Task: find the biaxial strain in the (001) plane that brings the Fermi velocity of VAl3 (I4/mmm) to 1.87 ×10⁵ m/s (tolerance 0.01 ×10⁵ m/s). Method: LDA, program: GPAW. The calculations are restricted to the settings 0, +1.2, +2.4 and +3.6 %.

The search begins at 0 %, where the value is 2.02 ×10⁵ m/s. The first run lies at a limit of the range, and its result is too high. Only one direction is left. The run at +1.2 % gives 1.96 ×10⁵ m/s. Since the last step fell short, +2.4 % is tried next. The result is 1.92 ×10⁵ m/s. A line through the last two points meets the target at about +3.9 %. The run at +3.6 %, the nearest setting, yields 1.87 ×10⁵ m/s. The deviation from the target 1.87 ×10⁵ m/s is within the tolerance. The search ends here.

For reference, the runs are tabulated here in the order in which they were carried out.

| strain (%) | mean Fermi velocity (×10⁵ m/s) |
|---|---|
| 0 | 2.02 |
| 1.2 | 1.96 |
| 2.4 | 1.92 |
| 3.6 | 1.87 |